Our goal is an ionisation energy of 4.98 eV, within 0.20 eV, among 13 films with (11-20) faces. We compute the ionisation energy of one candidate after another with PBE+D3(BJ) in Quantum ESPRESSO 7.5. The calculations start from crystal structures that PBE has already relaxed. The next table collects the band gap for each candidate, as found in earlier calculations.

```json
[
  {"candidate": "Cs2O(11-20)", "crystal structure": "–", "film": "8 Å, Cs at the surface", "band gap (eV)": 0.6},
  {"candidate": "MgZn4S5(11-20)", "crystal structure": "–", "film": "8 Å, S at the surface", "band gap (eV)": 2.6},
  {"candidate": "MgZnO2(11-20)", "crystal structure": "P3m1", "film": "8.2 Å", "band gap (eV)": 2.1},
  {"candidate": "CsRbO(11-20)", "crystal structure": "–", "film": "8 Å, Rb at the surface", "band gap (eV)": 0.4},
  {"candidate": "Al3As2P(11-20)", "crystal structure": "P3m1", "film": "8.0 Å", "band gap (eV)": 1.2},
  {"candidate": "Al2O3(11-20)", "crystal structure": "R-3", "film": "7.3 Å", "band gap (eV)": 3.6},
  {"candidate": "CdTe(11-20)", "crystal structure": "wurtzite", "film": "7.0 Å", "band gap (eV)": 1.8},
  {"candidate": "LaLuO3(11-20)", "crystal structure": "P3m1", "film": "7.5 Å", "band gap (eV)": 2.8},
  {"candidate": "Zn2TeSe(11-20)", "crystal structure": "P3m1", "film": "6.3 Å", "band gap (eV)": 2.1},
  {"candidate": "Al5As3P2(11-20)", "crystal structure": "R3m", "film": "8.0 Å", "band gap (eV)": 1.2},
  {"candidate": "Hg3TeSeS(11-20)", "crystal structure": "P3m1", "film": "8.9 Å", "band gap (eV)": 0.7},
  {"candidate": "CsKO(11-20)", "crystal structure": "–", "film": "8 Å, K at the surface", "band gap (eV)": 0.4},
  {"candidate": "RbClO3(11-20)", "crystal structure": "R3m", "film": "12.1 Å", "band gap (eV)": 5.2}
]
```

Earlier results on films with (11-20) faces point to a trend: where the band gap is larger, the ionisation energy is mostly higher. This trend guides the choice.

We begin the search with Cs2O(11-20) and obtain 2.02 eV. Too low. A larger band gap should help, so we try LaLuO3(11-20) (2.8 eV) and get 4.18 eV. A linear estimate from the last two results points to a band gap of about 3.6 eV. We take Al2O3(11-20), at 3.6 eV the closest remaining candidate, and obtain 7.26 eV. The three runs do not produce a match. We expect the wanted crystal to have a band gap between 2.8 eV and 3.6 eV, based on the results so far and the guiding rule, yet no untried candidate falls between these values. The closest result remains 4.18 eV, for LaLuO3(11-20).